Worked exercise: searching crystals of space group Pm that contain sulfur for a given band gap

Exercise: search 9 crystals of space group Pm that contain sulfur for a band gap of 1.100 eV. The tolerance is 0.050 eV. We calculate one candidate at a time with HSE06 in VASP. Before these calculations, all structures had been relaxed with r2SCAN.

The table below gives the known mean atomic mass of every candidate.

| candidate | mean atomic mass (u) |
|---|---|
| Cd4TeSe2S | 96 |
| MgCdHg2SeS3 | 89 |
| Al2Cu2SO3 | 33 |
| Cd5Te3SeS | 106 |
| ZnCd3S4 | 66 |
| MgHg3SeS3 | 100 |
| In4TeS3 | 85 |
| Cd2Pb2TeSe2S | 120 |
| LaLu4Sc3S12 | 68 |

For crystals of space group Pm that contain sulfur, earlier results link the mean atomic mass to the band gap. A higher mean atomic mass mostly comes with a smaller band gap. The search follows this trend.

1. First we take In4TeS3. Its band gap is 1.699 eV.
2. That value is too high. A higher mean atomic mass should help, so we try MgHg3SeS3 (100 u). The result is 1.099 eV.

This is within the tolerance. So this crystal is the one we were looking for.